# Which biaxial strain in the (010) plane brings SiGeO4 (P2_1/c) to the wanted density

To find the biaxial strain in the (010) plane at which the density of SiGeO4 (P2_1/c) comes to 5.206 g/cm³ (within 0.010 g/cm³), I did a series of PET-MAD-S 1.6 calculations with UPET. Keep in mind that the calculations can only be done at -2.4, -1.2, 0, +1.2 and +2.4 %.

Starting at 0 %, the calculation gave 5.340 g/cm³.

With the current value too high, and given that stretching a crystal usually lowers its density, the sensible next step was +1.2 %. It produced 5.272 g/cm³.

Going by a straight line through the last two points, about +2.4 % should hit the target. The nearest setting, +2.4 %, gave 5.205 g/cm³.

That was close enough, so the search ended after three runs.